# GaSb (zinc blende): finding the pressure that gives the wanted density

I wanted the pressure at which GaSb (zinc blende) has a density of 5.773 g/cm³, to within 0.020 g/cm³. To find it, I ran r2SCAN+D4 in VASP. Runs are possible at 0, 1, 2, 3 and 4 GPa and at no other settings.

First run: 0 GPa, result 5.579 g/cm³.

The result so far is too low. Since pressure raises the density, I moved to 2 GPa, which gives 5.771 g/cm³.

That is within the tolerance, so the search ends here.